The task is to find, among 11 crystals of space group P2/m, a crystal whose bulk modulus is 36 GPa, to within 2 GPa. Each candidate is calculated in turn with PET-OMat-S+D3(BJ) in UPET.

The table below lists the volume per atom of each candidate, taken from earlier calculations.

```
candidate,volume per atom (Å³)
ScAgCl4,24.62
NaLaMg4As4,23.31
Sc3AlIn2N6,11.24
SnPbI4,41.08
TaAsBr8,29.77
Sb4Te5Se,30.86
BiSbTeSe2,29.08
ZrSnSe2S2,23.78
NaLaMg4P4,21.50
ZnCdCl4,23.33
ScAgBr4,28.02
```

Among crystals of space group P2/m, earlier results show a general pattern: where the volume per atom is larger, the bulk modulus is mostly lower. This helps guide the search.

1. We begin with NaLaMg4P4. Its bulk modulus comes out as 58 GPa.
2. This is too high, so a crystal with a larger volume per atom comes next: ZrSnSe2S2, with 23.78 Å³. It gives 36 GPa.

That is close enough to 36 GPa, and the search ends with this crystal.